**Screening of crystals that contain titanium for elastic constant C11**

This memo describes a search among 13 crystals that contain titanium for one with an elastic constant C11 of 313 GPa, within 10 GPa. Candidates are calculated one by one with PET-OMAD-S in UPET 0.3.1.

The table below lists the formation energy of each candidate, as known from earlier calculations.

\begin{tabular}{lr}
\hline
candidate & formation energy (eV/atom) \\
\hline
TiTaNbAl5 (P4/mmm) & -0.31 \\
Zr2Ti2CN3 (R3m) & -1.69 \\
HfTi3C4 (P-43m) & -0.13 \\
HfTi3N4 (Pm-3m) & -1.93 \\
ZrTiN2 (P-6m2) & -1.85 \\
MgTiAl2N4 (P-6m2) & -1.20 \\
Hf3TiN4 (P4/mmm) & -1.93 \\
TiAgPtRu (F-43m) & -0.20 \\
HfTiTaN3 (P-3m1) & -1.66 \\
Ti2TaBi (P4/mmm) & -0.11 \\
Ti5NbAl2C4 (P3m1) & -0.81 \\
TiTa2Al (P4/mmm) & -0.05 \\
Ti3InGe (Pm-3m) & 0.11 \\
\hline
\end{tabular}

For crystals that contain titanium, earlier results indicate that the elastic constant C11 is mostly lower where the formation energy is higher. This trend is used to select the next candidate.

1. The first candidate is HfTiTaN3, whose elastic constant C11 comes out as 441 GPa.
2. Since the result exceeds the target, the next candidate should have a higher formation energy. This is MgTiAl2N4 (−1.20 eV/atom), which gives 324 GPa.
3. The result lies above the target, so Ti5NbAl2C4 is taken next because of its higher formation energy of −0.81 eV/atom. It gives 317 GPa.

The crystal sought has thus been found after three runs.